Thickness of a film with (10-11) faces needed to reach a target density of states near the Fermi level in MgB2 (P6/mmm)

At which thickness of a film with (10-11) faces does the density of states near the Fermi level of MgB2 (P6/mmm) reach 0.246 states/eV per atom, within 0.006 states/eV per atom? This is answered here by calculations with LDA in GPAW. The crystal structures were relaxed beforehand with r2SCAN, a different method from the one used for the values here. The runs were limited to 6.3, 8.5, 10.6 and 12.7 Å, and any answer has to be chosen from among these settings.

Run one is made at 10.6 Å. It gives 0.261 states/eV per atom.

That lies too high. To learn which way the value moves, a second run is made at 12.7 Å. It gives 0.246 states/eV per atom. That result is close enough to the target of 0.246 states/eV per atom, and no further runs are needed.